### Notes on pressure and the target mean nearest-neighbour distance of BaZrAg2Te4 (Cmm2)

Goal for BaZrAg2Te4 (Cmm2): find the pressure that gives a mean nearest-neighbour distance of 2.8422 Å, to within 0.0010 Å. Runs are done in GPAW 26.7.0 at the PBE level. Calculations are limited to 0, 1, 2 and 4 GPa.

Run 1, at 1 GPa, yields 2.8336 Å.

Current value too low. As pressure usually brings the atoms closer together, 0 GPa is the setting to try now. It gives 2.8423 Å.

That is within the tolerance of the target, so the search stops here.

An interpolated estimate for exactly 2.8422 Å is about 0.01 GPa.